The aim is to find which of 15 crystals of space group P2/m has a maximum zone-centre phonon frequency without LO shift of 202.1 cm⁻¹ to within 20.0 cm⁻¹. Candidates are taken one at a time and calculated with PET-OMat-S in UPET. Below are the candidates together with their known mean atomic mass.

```
candidate	mean atomic mass (u)
Co2NiRuSi8	42
YSc2InN4	44
Zr6HfRuN8	59
RbMg4ScAs4	53
NiIrRu2Si8	56
TiAl4Mo	42
Fe7Co5Ni2	57
ZrTi2VN4	37
InAu2PdSn4	136
Ti2CoRuSi8	40
TiNbN2	42
GeSnSb4Se8	94
Y4Sc3AlN8	39
Co5Cu	60
CoNiRu2	80
```

In crystals of space group P2/m, as earlier results show, the maximum zone-centre phonon frequency without LO shift mostly decreases as the mean atomic mass becomes higher. This served as our guide in the search.

We start with ZrTi2VN4, which gives 616.7 cm⁻¹. The result is above the target. We therefore pick InAu2PdSn4, whose mean atomic mass is higher at 136 u, and obtain 178.7 cm⁻¹. To bring the value up, we take GeSnSb4Se8, which has a lower mean atomic mass (94 u). This gives 192.4 cm⁻¹. Since this crystal meets the target, we stop here.